We want the pressure at which SrTiO3 (cubic perovskite) has a volume per atom of 10.984 Å³, give or take 0.050 Å³. The runs below use rigid-ion Morse in LAMMPS. For this one, runs can be done at 0, 5, 10 and 20 GPa and nowhere in between.

At 5 GPa the result is 11.742 Å³. At this point the result is too high. The physics helps here: pressure lowers the volume per atom. So 20 GPa is the sensible next step, and it returns 10.983 Å³. The result is within the tolerance around the target, which ends the search after two runs.